Here, 8 crystals that contain cobalt are candidates for a band gap of 2.1 eV, with a tolerance of 0.1 eV. Their band gaps are calculated singly with HSE06, run in Quantum ESPRESSO 7.5, until one fits. The crystal structures used here had previously been relaxed with r2SCAN. The candidates are listed below together with their mean atomic mass, which is known beforehand.

```
candidate     structure  mean atomic mass (u)
NaYCo4O8          F-43m                  34.0
CaCo2O4          spinel                  31.7
VCoSi      half-Heusler                  46.0
CaCo2S4          spinel                  40.9
Mg2ZnCoF8           P-1                  27.1
CaCo2O4            Pnma                  31.7
NaLaCo4O8         F-43m                  37.5
Mg3CoF8            C2/m                  23.7
```

Previous results for crystals that contain cobalt reveal that the mean atomic mass and the band gap tend to move in opposite directions, those with a higher mean atomic mass mostly having a smaller band gap. This helps to narrow the search.

The first candidate is CaCo2O4 (Pnma), whose band gap comes out as 2.9 eV. With the value above the target, NaLaCo4O8 is chosen for its higher mean atomic mass of 37.5 u. Its result is 3.4 eV. Contrary to expectation, NaLaCo4O8 lies further from the target. The mean atomic mass alone does not decide the outcome, and the search goes on. Since the value is too high, the next candidate should have a higher mean atomic mass. VCoSi, with 46.0 u, gives 1.4 eV. The target should lie near a mean atomic mass of 43.0 u, by a straight line through the last two results. CaCo2S4 has 40.9 u, the nearest value left. The calculation gives 2.1 eV. The result identifies this crystal as the one sought, which concludes the search.